**Finding the pressure that gives TiH2 (fluorite) a chosen maximum zone-centre phonon frequency without LO shift**

The question is this. At which pressure does the maximum zone-centre phonon frequency without LO shift of TiH2 (fluorite) reach 1272 cm⁻¹, within 4 cm⁻¹? We answer it with calculations using PET-OMat-S in UPET. Runs can only be made at 0, 3, 6 and 9 GPa.

At 9 GPa, the starting point, the value comes out as 1358 cm⁻¹. The first setting tried was the outermost one available. The value it produced was too high. Only one direction is left open. The next run uses 3 GPa and returns 1311 cm⁻¹. Following the straight line through the last two runs leads to about −2.0 GPa. So the next run is at 0 GPa, which yields 1272 cm⁻¹. We are now within the tolerance, and the search is complete.

For reference, all of these runs are collected in the table that follows. They appear in the order in which they were carried out.

| pressure (GPa) | max. phonon at Γ, no LO shift (cm⁻¹) |
|---|---|
| 9 | 1358 |
| 3 | 1311 |
| 0 | 1272 |